Which biaxial strain in the (001) plane gives CsI (rock salt) a strain normal to the plane of −0.53 %, within 0.05 %? To find out, we ran LAK calculations in VASP at several settings. The calculations are restricted to the following settings: -3, -1.5, +1.5 and +3 %.

A first calculation at +1.5 % gives a value of −0.25 %.

Because a crystal that is stretched in a plane usually gets thinner across it, a result that is too high tells us which side of the range to try next. We therefore choose +3 % and obtain −0.53 %.

The search is therefore complete after two runs.